Bismuth-doped crystals screened for a wanted substitution energy

This section identifies which of 13 bismuth-doped crystals has a substitution energy of 7.3 eV, within 0.3 eV. We calculated candidates one by one with SevenNet-l3i5 in SevenNet. Earlier calculations give the change in volume per atom of every candidate. These values are listed below.

```
candidate	crystal structure	defect	change in volume (%)
Ag2Se	P2_12_12_1	Bi-doped, cell of 24 atoms	5.01
FeCo	CsCl type	Bi-doped, cell of 32 atoms	3.65
Cu3SbS4	I-42m	Bi-doped, cell of 32 atoms	0.93
HfGeO4	P6_3mc	Bi-doped, cell of 36 atoms	4.19
Cu2HgSnSe4	I-42m	Bi-doped, cell of 40 atoms	0.93
ZrHfN2	P-3m1	Bi-doped, cell of 32 atoms	2.35
ZnCu2SiSe4	I-4	Bi-doped, cell of 32 atoms	3.62
MgSiO3	C2/c	Bi-doped, cell of 40 atoms	5.91
MgO	rock salt	Bi-doped, cell of 32 atoms	8.22
Si7Ge3	Cm	Bi-doped, cell of 30 atoms	2.43
MgTe	wurtzite	Bi-doped, −0.5% biaxial strain in the (0001) plane, cell of 36 atoms	0.48
Ba3In2SeO5	P4/mmm	Bi-doped, cell of 44 atoms	2.15
Sn3Pb4Se5S2	Imm2	Bi-doped, cell of 28 atoms	0.72
```

We guided the choice by a trend seen in earlier results for bismuth-doped crystals. Those with a larger change in volume per atom mostly show a higher substitution energy.

For Bi-doped FeCo, the first candidate, the substitution energy is 0.9 eV.

The value is too low. The next candidate, Bi-doped MgO, has a larger change in volume per atom of 8.22 % and gives 8.3 eV.

The value is too high. The next candidate, Bi-doped MgSiO3, has a smaller change in volume per atom of 5.91 % and gives 7.2 eV.

The search ends with Bi-doped MgSiO3, which gives 7.2 eV, after three runs.